Matching the volume per atom of ReW2O9 (P-3m1) to a target by changing the strain along [11-20] under uniaxial stress

The aim is to find the strain along [11-20] under uniaxial stress at which ReW2O9 (P-3m1) has a volume per atom of 14.008 Å³, to within 0.008 Å³. Calculations use PET-OMat-S in UPET 0.3.1. Runs are possible only at -3, -2, -1 and 0 %.

The first run, at 0 %, gives 14.159 Å³.
So far the value is too high. We know that stretching a crystal usually gives it more volume. The search therefore moves to -1 % and obtains 14.110 Å³.
A linear estimate from the last two runs puts the target near -3.1 %. We run at -3 %, the closest setting, and get 14.008 Å³.
This lies within the tolerance. The search stops here, after three runs.